We wish to identify which of 11 crystals that contain oxygen comes within 0.04 states/eV per atom of a density of states near the Fermi level of 0.43 states/eV per atom. Each candidate is calculated separately in GPAW 26.7.0 with r2SCAN. It should be mentioned that the crystal structures were taken from an earlier relaxation with rev-vdW-DF2.

To guide the search we use the mean atomic mass, which is known for each candidate and shown in the following table.

| candidate | mean atomic mass (u) |
|---|---|
| CuO (P4/nmm) | 40 |
| ZnCuO2 (P4mm) | 40 |
| Ge2Bi2O5 (P-3m1) | 71 |
| Ge2As2O5 (P-3m1) | 42 |
| Ge2Sb2O5 (P-3m1) | 52 |
| WTeO (P-6m2) | 109 |
| CuO (wurtzite) | 40 |
| Ni2SI2O (Pmm2) | 70 |
| CuO (rock salt) | 40 |
| CoH2O2 (P-3m1) | 19 |
| V2Ge2O5 (P-3m1) | 36 |

Within crystals that contain oxygen, earlier results show that the density of states near the Fermi level is mostly lower when the mean atomic mass is higher. This observation guides the choice that follows. A first calculation is made for Ge2Bi2O5. The result is 0.07 states/eV per atom. The result falls short of the target. Following the rule of thumb, we move to a lower mean atomic mass and calculate Ge2Sb2O5, whose mean atomic mass is 52 u. The result is 0.08 states/eV per atom. The result lies below the target. We therefore turn to V2Ge2O5, which has a lower mean atomic mass of 36 u, and obtain 0.42 states/eV per atom. This crystal meets the target within the tolerance, which concludes the search.